The question addressed is which of 11 films that contain zirconium has a density of states near the Fermi level of 0.31 states/eV per atom, within 0.05 states/eV per atom. The density of states near the Fermi level is calculated one candidate at a time with PBEsol in VASP 6.6.1. For each candidate, the mean nearest-neighbour distance has been determined in earlier calculations. These values are collected in the table below.

```
candidate          crystal structure                     film  mean nearest-neighbour distance (Å)
ZrTiN2(110)                   P4/mmm                    6.6 Å                                 2.13
Zr2GaBi(010)                    Amm2                    3.9 Å                                 2.78
Zr2ZnNiGe2(010)                 Immm                    5.7 Å                                 2.57
ZrVNi4(100)                     C2/m                    3.9 Å                                 2.47
ZrTi2N3(110)                  I4/mmm                    6.5 Å                                 2.07
ZrAlNi(10-10)                  P-62m                   17.8 Å                                 2.54
ZrHfTi6(0001)                      –   9 Å, Zr at the surface                                 2.75
ZrNi(010)                          –  15 Å, Zr at the surface                                 2.61
ScZrGa2(110)                    Pmmm                    4.8 Å                                 2.85
Zr3Hf3SiC2N3(010)                 Cm                   15.0 Å                                 2.21
ZrAg(001)                     P4/nmm                   13.1 Å                                 2.86
```

Earlier results for films that contain zirconium show that those with a larger mean nearest-neighbour distance mostly have a higher density of states near the Fermi level. This trend is used to guide the choice of candidates.

A first calculation was made for Zr2ZnNiGe2(010), giving 0.89 states/eV per atom. The last result lies above the target, which points to a crystal with a smaller mean nearest-neighbour distance. Zr3Hf3SiC2N3(010), at 2.21 Å, produces 0.32 states/eV per atom. With this result, the crystal sought is identified, and the search is stopped.